This section finds, by PBEsol calculations in VASP 6.6.1, the biaxial strain in the (001) plane at which the volume per atom of SnO2 (I4_1/amd) comes within 0.02 Å³ of 14.11 Å³. Calculations are available only at -1.2, 0, +1.2 and +2.4 %.

An initial calculation at 0 % gives 13.79 Å³. It is known that stretching a crystal usually gives it more volume. As the value so far is too low, the search continued with +2.4 %. The result was 14.10 Å³. The deviation from the target 14.11 Å³ is within the tolerance, so the search stops here.